At which shear strain between [1-100] and [11-20] does the minimum direct gap of SiC (wurtzite) reach 3.915 eV, within 0.009 eV? Calculations with rev-vdW-DF2 in VASP can answer this. Runs were possible at a fixed set of settings only. These were 0, +1.5, +3 and +4.5 %.

The first run is at 0 %. It gives 3.977 eV.

With +1.5 %, the value is 3.916 eV. This setting comes next because the first run, at one end of the range, gave a value that was too high. Only one side was left to try. The value is within the tolerance. No further runs are needed.